## Selecting from crystals of space group Immm that contain oxygen for a required band gap

This section describes a search over 9 crystals of space group Immm that contain oxygen. The target is a band gap of 1.938 eV, with a tolerance of 0.100 eV, and each band gap is computed with PBEsol in GPAW, one candidate at a time.

The table below gives the volume per atom for each candidate, taken from earlier calculations.

| candidate | volume per atom (Å³) |
|---|---|
| HfSi3O8 | 9.16 |
| SiGeO4 | 8.71 |
| HfTi2SiO8 | 10.29 |
| Ti2NbWO8 | 10.88 |
| Ba2PdO3 | 17.23 |
| TiSi3O8 | 8.58 |
| Mg3Zn2O5 | 9.51 |
| BaY2CoO5 | 13.26 |
| VSn3O8 | 11.56 |

In crystals of space group Immm that contain oxygen, as earlier results show, the band gap mostly decreases as the volume per atom becomes larger. This served as our guide in the search. We start with SiGeO4, which gives 2.840 eV. To bring the value down, we take HfTi2SiO8, which has a larger volume per atom (10.29 Å³). This gives 1.895 eV. This crystal therefore meets the requirement, which completes the search after two runs.